**Search for a chosen mean nearest-neighbour distance among crystals of space group P3_121**

The search looks among 10 crystals of space group P3_121 for one with a mean nearest-neighbour distance of 1.597 Å, within 0.050 Å. Each candidate is calculated in turn with LDA in GPAW.

For all candidates, the mean atomic mass is known in advance. The values are as follows.

| candidate | mean atomic mass (u) |
|---|---|
| Ga2O3 | 37.5 |
| Se | 79.0 |
| GeO2 | 34.9 |
| Al2O3 | 20.4 |
| BeF2 | 15.7 |
| Te | 127.6 |
| CdTe | 120.0 |
| HgTe | 164.1 |
| SiO2 | 20.0 |
| TiO2 | 26.6 |

Among crystals of space group P3_121, a higher mean atomic mass mostly goes with a larger mean nearest-neighbour distance, according to earlier results. The search made use of this.

1. The first candidate is GeO2. Its mean nearest-neighbour distance is 1.755 Å.
2. The result is too high. The next crystal, SiO2, has a lower mean atomic mass of 20.0 u. It yields 1.620 Å.

This crystal is the one sought. The search needed two runs in total.